One candidate at a time, the effective electron mass is calculated with BLYP in VASP 6.6.1 until one of 9 crystals that contain germanium gives 0.30 mₑ within 0.02 mₑ. Before these calculations, each structure was relaxed with r2SCAN. Known band gap per candidate, taken from previous calculations:

| candidate | structure | band gap (eV) |
|---|---|---|
| SiGeO4 | Cc | 4.7 |
| Ge3N4 | Fd-3m | 2.3 |
| SiGe3N4O2 | P1 | 3.4 |
| HfGe2N4 | spinel | 2.5 |
| SiGe5N8 | Pm | 2.6 |
| Hf5GeN8 | R-3m | 0.7 |
| Si3GeO8 | C2 | 4.9 |
| Si6GeSnO16 | C2 | 4.1 |
| Hf2GeN4 | Imma | 1.0 |

The choice of candidate relies on earlier results for crystals that contain germanium, in which a larger band gap mostly came with a larger effective electron mass.

1. For Ge3N4, calculated first, the result is 0.33 mₑ.
2. Since the value is above the target, Hf2GeN4 follows, with its smaller band gap of 1.0 eV. It gives 0.46 mₑ.
3. Contrary to the expected trend, Hf2GeN4 ends up further from the target. The band gap does not account for everything. A smaller band gap should lower the result. Candidate Hf5GeN8 (0.7 eV) gives 0.28 mₑ.

This crystal is the one sought. Search complete.